# Determination of the biaxial strain in the (10-10) plane that yields a prescribed volume per atom in ZnHgTeSe (R3m)

For ZnHgTeSe (R3m), the biaxial strain in the (10-10) plane giving a volume per atom of 27.9 Å³ within 0.1 Å³ is searched for, using Stillinger-Weber as implemented in LAMMPS. The settings considered here are restricted to -3, -2, -1 and 0 %.

Starting at 0 %, the calculation gives 28.2 Å³. It is known that stretching a crystal usually gives it more volume. With the current value too high, the calculation was therefore repeated at -1 %, which yielded 27.9 Å³. With this value, the target of 27.9 Å³ is met within the tolerance, so the search was ended after two runs.